This section determines the biaxial strain in the (0001) plane at which GaSe (P6_3/mmc) attains a volume per atom of 23.8 Å³, with a tolerance of 0.1 Å³. All runs use PBE+D3(BJ) in GPAW. Calculations can be run only at the settings -2.25, -1.5, -0.75 and 0 %.

At 0 %, the calculation yields 24.6 Å³. At this stage the value is too high. Because stretching a crystal usually gives it more volume, the search moves to -0.75 %. The result is 24.4 Å³. The target is still ahead. The next setting, -2.25 %, gives 23.8 Å³. This value is close enough to the target of 23.8 Å³. No further run is needed.